Finding the share of Ir replaced by Co that gives Ga3Ir (P4_2/mnm) a chosen formation energy

For Ga3Ir (P4_2/mnm), we look for the share of Ir replaced by Co that gives a formation energy of -0.3430 eV/atom, to within 0.0020 eV/atom. Each run is a PBEsol calculation in VASP 6.6.1. The choice is restricted to 0, 25, 50, 75 and 100 %, since these are the only settings at which a run can be made.

At 50 %, the starting point, the result is -0.3359 eV/atom. This is too high, and a single run does not tell us which way to go. A second run at 25 % gives -0.3440 eV/atom. This result lies within the tolerance, which completes the search.